We want the biaxial strain in the (11-20) plane at which AlInAs2 (P3m1) has a band gap of 1.36 eV. A deviation of up to 0.01 eV is acceptable. The calculations use LAK in VASP 6.6.1. The allowed settings are -3, -2, -1 and 0 %, and no others.

Step 1: run at 0 %. The value is 1.21 eV. A first result below the target at the outermost setting leaves only one direction open. The search therefore turns to -1 % and finds 1.28 eV. A linear estimate from the last two runs gives about -2.1 %. The nearest setting we can use is -2 %. There the value is 1.36 eV. That is close enough to 1.36 eV. No further run is needed.